Screening films with (010) faces by electron affinity

The question is which of 11 films with (010) faces has an electron affinity of 3.27 eV, within 0.06 eV. The electron affinity is calculated with AM05 in SIESTA 5.4.2, one candidate at a time. Structural relaxation was done separately, with PBEsol, prior to the calculations reported here. For each candidate the band gap is already known from earlier calculations, and these values are collected in the following table.

| candidate | crystal structure | film | band gap (eV) |
|---|---|---|---|
| SiGeAs2O(010) | Cc | 6.3 Å | 0.934 |
| AlGaIn3P5(010) | Cm | 4.0 Å | 1.943 |
| Ge2PNO(010) | Cc | 12.4 Å | 1.360 |
| Ba2TaBiO6(010) | C2/m | 6.0 Å | 3.161 |
| SiGe(010) | C2/c | 11.8 Å, H-capped | 0.991 |
| MgSnO2(010) | P2_1/m | 5.3 Å | 1.453 |
| VTlO3(010) | Pbcm | 16.4 Å | 2.664 |
| SnPb2TeSe2(010) | Imm2 | 9.3 Å | 0.496 |
| HfSnS4(010) | Pc | 12.6 Å | 0.653 |
| CdHg2Te3(010) | Imm2 | 13.8 Å | 0.848 |
| SiSn(010) | Cm | 6.3 Å, H-capped | 1.314 |

The choice is guided by earlier results for films with (010) faces, in which the electron affinity mostly falls as the band gap rises. The search opens with SnPb2TeSe2(010), for which the result is 3.72 eV. That is too high, so a crystal with a larger band gap is chosen next: SiGeAs2O(010), whose band gap is 0.934 eV. It gives 4.05 eV. Contrary to the rule of thumb, SiGeAs2O(010) took the result further from the target, which shows that the band gap does not decide the matter alone. The search goes on. To bring the result down, a crystal with a larger band gap is needed, and MgSnO2(010), with a band gap of 1.453 eV, gives 2.73 eV. The last two results, taken on a straight line, point to a band gap of about 1.241 eV, so SiSn(010) is chosen, whose band gap of 1.314 eV is closest among those left. It gives 3.23 eV. The value is close enough to the target of 3.27 eV, so the search ends with this crystal.